We sought the crystal among 11 crystals that contain oxygen whose effective electron mass is 0.86 mₑ, within 0.04 mₑ. The effective electron mass was calculated for one candidate at a time with rev-vdW-DF2 in Quantum ESPRESSO 7.5.

The band gap of each candidate is known from earlier calculations and is listed below.

| candidate | structure | band gap (eV) |
|---|---|---|
| CdSn3O4 | P3m1 | 0.8 |
| WMoO6 | Pmn2_1 | 1.2 |
| PbZrO3 | P4mm | 2.2 |
| Zn3PbO4 | R3m | 0.9 |
| Ge2O3 | R-3 | 3.0 |
| LiSbO2 | P4mm | 1.4 |
| SnPbCl2O2 | Pc | 2.3 |
| PbSeO3 | P2_1/m | 2.8 |
| SnPbO3 | P4mm | 1.0 |
| V2Sn3O8 | C2 | 2.0 |
| GeSn3O4 | P2_1 | 1.5 |

Earlier results for crystals that contain oxygen show that those with a larger band gap mostly have a larger effective electron mass. This trend guides the choice of candidates. The first candidate was WMoO6, with an effective electron mass of 0.77 mₑ. The last result fell short of the target. We therefore moved to a larger band gap and calculated LiSbO2 (1.4 eV), obtaining 0.86 mₑ. It is therefore the crystal that was looked for. The search required two runs.